Search over strain along [010] under uniaxial stress for a wanted band gap of MgSn5O6 (Cm)

What strain along [010] under uniaxial stress brings the band gap of MgSn5O6 (Cm) to 1.247 eV, within 0.005 eV? This was settled by calculations with PBE, using GPAW with local orbitals. No runs can be made at settings other than 0, +0.8, +1.6 and +2.4 %.

At 0 %, the first run gave 1.179 eV.

Since the first run already used an extreme setting and its value came out too low, the search could only continue in one direction. The next run was made at +1.6 %, which gave 1.245 eV.

The target of 1.247 eV is met within the tolerance, so no further runs were needed.